Which thickness of a film with (11-20) faces brings the work function of TiAl4 (R-3m) to 3.425 eV, give or take 0.010 eV? The answer comes from PBE calculations in SIESTA. No values are stored for settings other than 4.4, 5.9, 7.3 and 8.8 Å.

A first calculation at 7.3 Å yields 3.491 eV. The value is above the target. With only one run, the direction is not yet known, so 4.4 Å is tried next and gives 3.688 eV. Since the result moved in the wrong direction, 8.8 Å, on the other side, is tried next and gives 3.425 eV. Since this lies within the tolerance of the target, no further runs are needed.